In this example we search 11 crystals that contain lanthanum for one with a band gap of 3.572 eV, within 0.200 eV. Each candidate's band gap is calculated in turn with AM05 in SIESTA.

Before we begin, it helps to look at the formation energy of each candidate, known from earlier calculations.

```
candidate           formation energy (eV/atom)
LaAlO3 (I4/mcm)                         -3.350
LaHg (CsCl type)                        -0.535
NaCaLaI6 (P312)                         -1.758
Ca3LaTa3O12 (R3m)                       -3.127
LaAg5 (P6/mmm)                          -0.146
NaCaLaBr6 (P312)                        -2.139
NaCaLaCl6 (P312)                        -2.421
LaY2ScO6 (R3)                           -3.541
La6InHgC2 (P4/mmm)                      -0.293
Li3LaAsP (P3m1)                         -1.010
Ba3LaTa3O12 (R3m)                       -3.172
```

We can use earlier results for crystals that contain lanthanum here: those with a higher formation energy mostly have a smaller band gap, so this guides the choice. We begin with Ba3LaTa3O12, which gives a band gap of 3.214 eV. Too low. Following the rule of thumb, we move to a lower formation energy and try LaAlO3 (-3.350 eV/atom), which gives 3.468 eV. The result is near enough to 3.572 eV, and this crystal is the one we wanted.